The aim is to find the pressure at which the minimum optical phonon frequency of BiSbTe2Se (R3m) reaches 52 cm⁻¹, within 1 cm⁻¹. This is determined by calculations with PET-MAD-S 1.6+D3(BJ) in UPET. Calculations are available only at 0, 1.5, 3 and 6 GPa.

The first run, at 0 GPa, gave 40 cm⁻¹. The first run was made at the extreme end of the available settings, and its result was too low. Only settings on one side therefore remain, and 3 GPa was taken next. It gave 47 cm⁻¹. Joining the last two results by a straight line puts the target at roughly 5.1 GPa. At 6 GPa, the nearest available setting, the result was 52 cm⁻¹. The target of 52 cm⁻¹ is thereby met within the tolerance, and the search was stopped.

All runs described above are listed in the following table in the order in which they were carried out.

| pressure (GPa) | min. optical phonon at Γ (cm⁻¹) |
|---|---|
| 0 | 40 |
| 3 | 47 |
| 6 | 52 |